Goal: a lattice parameter a of 4.45 Å for TiBe (CsCl type), within 0.02 Å, by choosing the share of Be replaced by Ga. Method: r2SCAN, run in GPAW 26.7.0. Only the settings 0, 33.3, 66.7 and 100 % are open to us.

The search starts at 0 %, which gives 4.14 Å. The first run used an extreme setting. Its value is too low. Only settings on one side remain. The next run uses 33.3 %. It gives 4.26 Å. A straight line through the last two runs reaches the target at about 86 %. The nearest available setting is 100 %. It gives 4.45 Å. The result is close enough to 4.45 Å. The search is complete after three runs.